The question addressed is which biaxial strain in the (001) plane brings the band gap of C (diamond) to 3.86 eV, within 0.01 eV. Answers are obtained from AM05 calculations carried out in Elk 10.4.9. All structures were first relaxed using PBEsol, and the present calculations were performed on these relaxed structures. Calculations are available only at the following settings: -2.25, -1.5, -0.75 and 0 %.

The search begins at 0 %, where the result is 4.05 eV.

The first run lay at the limit of the available settings, and its value is too high. Of the settings left, -1.5 % is taken next. The result is 3.86 eV. With this result inside the tolerance, the search is complete after two runs.